A search among crystals of three elements for a chosen maximum zone-centre phonon frequency without LO shift

The task is to identify, from 10 crystals of three elements, a crystal whose maximum zone-centre phonon frequency without LO shift equals 110.40 cm⁻¹ within 20.00 cm⁻¹. I proceed candidate by candidate, calculating the maximum zone-centre phonon frequency without LO shift with WC in SIESTA 5.4.2. From earlier calculations, the volume per atom of each candidate is already known. I list these values in the following table.

```json
[
  {"candidate": "Al2CoAg (P4/mmm)", "volume per atom (Å³)": 13.8},
  {"candidate": "GeSnS2 (R-3m)", "volume per atom (Å³)": 21.8},
  {"candidate": "CaCd2S3 (Cmmm)", "volume per atom (Å³)": 23.7},
  {"candidate": "BaLi2O2 (I4_1/amd)", "volume per atom (Å³)": 15.8},
  {"candidate": "RbTlTe2 (P6_3/mmc)", "volume per atom (Å³)": 36.8},
  {"candidate": "CdPb2Te3 (P-3m1)", "volume per atom (Å³)": 31.5},
  {"candidate": "LaZn3C2 (P6/mmm)", "volume per atom (Å³)": 13.4},
  {"candidate": "LiAlO2 (R-3m)", "volume per atom (Å³)": 8.2},
  {"candidate": "Ta4GeC3 (P-43m)", "volume per atom (Å³)": 16.0},
  {"candidate": "Sc3TiN4 (Pm-3m)", "volume per atom (Å³)": 10.7}
]
```

Earlier results for crystals of three elements show that those with a larger volume per atom mostly have a lower maximum zone-centre phonon frequency without LO shift. I use this to guide the choice of the next candidate.

The search starts with Ta4GeC3. Its maximum zone-centre phonon frequency without LO shift is 698.26 cm⁻¹. Since the value exceeds the target, the next candidate should have a larger volume per atom. I chose RbTlTe2 (36.8 Å³) and obtained 123.42 cm⁻¹. With 123.42 cm⁻¹, RbTlTe2 lies within the tolerance of the target, and the search ends after two runs.